**Finding a target density among crystals of space group I-42d**

The task: among 11 crystals of space group I-42d, find one with a density of 4.45 g/cm³, within 0.10 g/cm³. Each candidate is calculated in turn with PET-OMat-S in UPET 0.3.1. We already have the mean atomic mass for all candidates:

| candidate | mean atomic mass (u) |
|---|---|
| LiInS2 | 46 |
| MgGeN2 | 31 |
| Mg2SeS | 40 |
| HfSe2 | 112 |
| LiGaS2 | 35 |
| SiGe2Sn | 73 |
| CdGeP2 | 62 |
| ZnGeAs2 | 72 |
| MgSnP2 | 51 |
| CaGeN2 | 35 |
| LiAlS2 | 25 |

The choice is guided by earlier results. In crystals of space group I-42d, a higher mean atomic mass mostly comes with a higher density.

The search begins with LiAlS2. It gives 2.02 g/cm³. Too low. We move to a higher mean atomic mass and pick SiGe2Sn (73 u). The result is 4.75 g/cm³. Next comes a linear estimate: a mean atomic mass of about 68 u. That points to ZnGeAs2, whose mean atomic mass is 72 u. It gives 5.07 g/cm³. For ZnGeAs2, the value went the wrong way. So mean atomic mass alone does not decide the result. We continue. Since the result is too high, I chose a crystal with a lower mean atomic mass next, namely CdGeP2 (62 u), and it gives 4.44 g/cm³. That is close enough to 4.45 g/cm³. The search ends after four runs.